Biaxial strain in the (001) plane needed for the target in-plane stress of Mg2SeS (P-4m2)

The task is to find the biaxial strain in the (001) plane giving Mg2SeS (P-4m2) an in-plane stress of −0.427 GPa, to within 0.090 GPa. Runs are done with PBEsol in the unnamed code. At present, runs can be done only at -2, -1, +1 and +2 %.

The first run, at +1 %, gives 0.410 GPa. So far the result is too high, and more stretching needs more tensile stress. The search therefore moves to −1 %, giving −0.457 GPa. The result meets the target of −0.427 GPa within tolerance, and the search is complete. Exactly −0.427 GPa would follow at about −0.93 %, interpolating between the runs.